## Search over strain along [100] under uniaxial stress for a prescribed band gap of BiI (C2/m)

Objective: find the strain along [100] under uniaxial stress at which the band gap of BiI (C2/m) reaches 0.972 eV within 0.006 eV. Each run is an HSE06@PBE calculation in GPAW. The geometries are those obtained from an earlier relaxation with PBE+D3(BJ). Runs are available only at the following settings: 0, +1, +2 and +3 %.

The first run is made at +3 % and gives 1.046 eV. First run: boundary setting, value too high. Consequently only one direction is open. The next run, with +2 %, returns 1.000 eV.

Assuming a linear dependence between the last two runs gives +1.4 %. The closest setting available, +1 %, yields 0.968 eV. This is within the tolerance, and the search ends.